# Searching crystals of space group I4/mmm for a given formation energy

Among 10 crystals of space group I4/mmm, the search looks for one with a formation energy of -0.5472 eV/atom (within 0.1000 eV/atom). Each candidate is calculated separately with revPBE in SIESTA.

The following table collects the volume per atom of the candidates, as found in earlier calculations.

```
candidate  volume per atom (Å³)
Pt2Si                     16.08
In3Sn                     29.07
InSn3                     29.25
W3Mo2                     16.22
Sr3Hf2O7                  15.30
Nb2W3                     17.05
ScAu2                     18.91
HfAu2                     18.96
Ti2W3                     16.66
Sr3Mo2O7                  14.00
```

Among crystals of space group I4/mmm, earlier results suggest that a larger volume per atom mostly goes with a higher formation energy. The search uses this to choose the next candidate.

The search starts with ScAu2, whose formation energy turns out to be -0.7938 eV/atom. Too low, so the next choice is HfAu2, whose volume per atom is larger (18.96 Å³). The result is -0.5282 eV/atom. With this result the search is complete. It took two runs in total.